The task is to find the biaxial strain in the (0001) plane at which the volume per atom of VMoN2 (P-6m2) reaches 9.25 Å³, within 0.01 Å³, using r2SCAN calculations in VASP 6.6.1. Runs are possible at -1.5, -1, -0.5 and 0 % only, so the answer has to be one of these settings.

At 0 %, the first run yields 9.32 Å³. With the value too high, the choice of the next setting follows from the fact that stretching a crystal usually gives it more volume. It is -0.5 %, with a result of 9.25 Å³. Here the target of 9.25 Å³ is met within the tolerance, after two runs in total.